At which share of Cu replaced by Ag does GaCu6Sn (P-6m2) reach a bulk modulus of 114.2 GPa, within 2.0 GPa? I worked this out with PET-OMat-S calculations in UPET 0.3.1. The setup allows runs at 0, 33.3, 83.3 and 100 %, but not at any other setting.

At 100 %, the first result was 73.8 GPa. Because the starting run was at the edge of the settings and fell short, the candidates narrowed to one side. Running 33.3 % gave 96.9 GPa.

The step was in the right direction but too short, so the next run was at 0 %, giving 113.3 GPa. Since that falls inside the tolerance, no further runs were needed. In total it took three runs.